Adjusting the thickness of a film with (001) faces to set the band gap of HfO2 (I4_1/amd)

We sought the thickness of a film with (001) faces at which the band gap of HfO2 (I4_1/amd) reaches 3.398 eV, within 0.020 eV, using PBE calculations in CP2K. Runs can be carried out only at 5.3, 7.9, 10.6 and 13.2 Å, with no intermediate settings.

A first calculation at 5.3 Å gives a value of 3.908 eV. With the first run placed at one end of the range of settings and its result too high, all remaining candidates lie on a single side. Among them, 7.9 Å comes next, and it gives 3.575 eV. The last step went in the right direction but not far enough, so we continued further to 13.2 Å, which gives 3.404 eV. This agrees with the target of 3.398 eV within the tolerance, and the search therefore ends here.